The biaxial strain in the (001) plane is varied until the minimum direct gap of In5S5Cl (P2_1/m) lies within 0.001 eV of 1.256 eV. The minimum direct gap is obtained with PBE in VASP 6.6.1. Only the settings 0, +0.75, +1.5 and +2.25 % are available for calculation.

The first run, at 0 %, gives 1.356 eV. At the starting setting, which lies at one end of the range, the value came out too high. All remaining candidates lie on one side of this setting. Of these, +1.5 % was run next. Its result is 1.258 eV. The last step went the right way but not far enough. The next run, further on at +2.25 %, gives 1.253 eV. The search ends without a setting that meets the tolerance. The two neighbouring settings +1.5 % and +2.25 % bracket the target of 1.256 eV. Their results both lie outside the tolerance. The closest result is 1.258 eV, obtained with +1.5 %. Interpolating linearly between them gives about +1.80 %.